**What biaxial strain in the (001) plane gives GeSn2C (P-4m2) the density we are after**

Calculations with PET-OMat-S, run in UPET 0.3.1, are used to find the biaxial strain in the (001) plane that brings the density of GeSn2C (P-4m2) to 6.00 g/cm³, allowing 0.01 g/cm³ either way. The calculations can only be run at a fixed set of settings, however: -2, -1, 0, +1 and +2 %.

We begin at 0 %, which yields 5.90 g/cm³. So far the value is too low. Since stretching a crystal usually lowers its density, the next setting to try is −1 %, which gives 5.95 g/cm³. If the last two results are joined by a straight line, the target lies at about −2.0 %. The nearest setting available, −2 %, gives 6.00 g/cm³. That lies within the tolerance, and no further runs are needed.